This memo tracks a search on AlInS3 (P6_3/mmc). The strain along [11-20] under uniaxial stress is varied until the uniaxial stress is 0.3 GPa within 0.1 GPa. All runs use PBEsol in Quantum ESPRESSO. Runs are possible at -1, -0.5, +0.5 and +1 % only.

The first run is at +1 %. It gives 0.6 GPa. Current result: too high. From physics, more stretching needs more tensile stress. So the search moves to +0.5 %. Result: 0.3 GPa. The result is close enough to 0.3 GPa. The search ends here, after two runs.